For Zr2HfO6 (Immm), the pressure giving a volume per atom of 10.893 Å³ within 0.030 Å³ is sought through PET-OMat-S calculations in UPET. The accessible settings are limited to 0, 4, 8, 12 and 16 GPa.

We start at 16 GPa and obtain 10.437 Å³. Because pressure lowers the volume per atom, a result that is too low points to 12 GPa as the next setting. This run gives 10.576 Å³. The linear estimate from the last two runs is about 2.9 GPa. At 4 GPa, nearest to it, the result is 10.889 Å³. The result agrees with the target of 10.893 Å³ within the tolerance, and the search is complete.